Tuning the volume per atom of CaO (rock salt) through the pressure

For CaO (rock salt), the pressure is varied until the volume per atom reaches 12.65 Å³ within 0.06 Å³. Each run is an HSE06 calculation in the unnamed code. No values are stored for settings other than 0, 4, 8 and 12 GPa.

The search opens with a run at 0 GPa, which gives 13.81 Å³. It is known that pressure lowers the volume per atom. With the current value too high, the next setting is 4 GPa, and it gives 13.36 Å³. Following a straight line through the last two points, the target should be reached near 10.3 GPa. At 12 GPa, the closest available setting, the result is 12.66 Å³. With the target of 12.65 Å³ met within the tolerance, the search ends.